### Finding the share of I replaced by Br at which NaI (rock salt) reaches a target longitudinal speed of sound

Target: a longitudinal speed of sound of 2.79 km/s for NaI (rock salt), with a tolerance of 0.03 km/s. We vary the share of I replaced by Br and calculate each case with PBEsol in VASP 6.6.1. Only 0, 25, 50, 75 and 100 % are possible settings for a run here.

The first calculation is at 50 %, and it gives 3.05 km/s. That is too high. One run does not tell us which way to go, so we try 25 % next and get 2.91 km/s. Drawing a line through the last two points puts the target near 4 %. We take 0 %, the closest option, and get 2.81 km/s. The result matches 2.79 km/s within the tolerance, which ends the search after three runs.